We are looking for a crystal among 9 crystals of space group Fm-3m that contain carbon with a maximum zone-centre phonon frequency without LO shift of 654.00 cm⁻¹, give or take 20.00 cm⁻¹. Each candidate is calculated in turn with PET-OMat-S in UPET 0.3.1.

Here are the candidates with their known mean atomic mass:

```
candidate  mean atomic mass (u)
In2Ni6C                    66.0
Lu2Sc6CN                   64.6
Sc6Al2CN                   35.0
Zr2Ga6C                    68.1
Ti2Ga6C                    58.5
ZrC12                      18.1
Sc6Cr2CN                   40.0
Hf2Ga6C                    87.5
Y2Sc6CN                    47.4
```

Earlier results for crystals of space group Fm-3m that contain carbon show that those with a higher mean atomic mass mostly have a lower maximum zone-centre phonon frequency without LO shift. We use that to pick the next candidate.

1. The first candidate, ZrC12, gives 1014.63 cm⁻¹.
2. That is too high, so we pick a crystal with a higher mean atomic mass next: Y2Sc6CN, whose mean atomic mass is 47.4 u. It gives 290.74 cm⁻¹.
3. From the last two results, a straight line suggests a mean atomic mass of about 32.7 u. Among the remaining crystals, Sc6Al2CN with 35.0 u is closest. It gives 528.01 cm⁻¹.

After three runs, the search ends without a hit. The results and the search rule point to a mean atomic mass between 18.1 u and 35.0 u for the crystal we are after, and no candidate left on the list sits there. Closest result: Sc6Al2CN, with 528.01 cm⁻¹.